Finding the pressure that gives BN (R3m) a chosen band gap

For BN (R3m), the task is to locate the pressure that gives a band gap of 3.721 eV, with a tolerance of 0.010 eV. The runs are done with LDA in Elk 10.4.9. Before these calculations, the structures were relaxed with a different method, r2SCAN+rVV10. It is worth keeping in mind that the runs are limited to a fixed set of settings, namely 0, 1.5, 3 and 4.5 GPa.

Our first run is at 0 GPa. It gives 3.917 eV. Since the first run, made at the end of the range, gave a value that was too high, every setting that could lower it lies on the same side. We take 3 GPa next and find 3.773 eV. A straight line through the last two runs reaches the target at about 4.1 GPa. The nearest setting available is 4.5 GPa, which gives 3.719 eV. With this value inside the tolerance, the search is complete after three runs.